## Thickness of a film with (110) faces and the maximum atomic spin moment of MnAl2Ni (P4/mmm)

The aim is to find the thickness of a film with (110) faces at which the maximum atomic spin moment of MnAl2Ni (P4/mmm) reaches 3.31 μB, within 0.01 μB. This is determined by calculations with PBE in SIESTA 5.4.2. Results may be obtained at 4, 5.9, 7.9 and 9.9 Å, but not at intermediate or other settings.

The search begins at 9.9 Å, where the result is 3.10 μB.

The value from the first run was too low, and that run already used an extreme setting. So the search can only go one way. 5.9 Å comes next and gives 3.27 μB.

The change was in the right direction but insufficient. Continuing to 4 Å gives 3.31 μB.

As this is within the tolerance of the target value, no further runs were made. The search required three runs.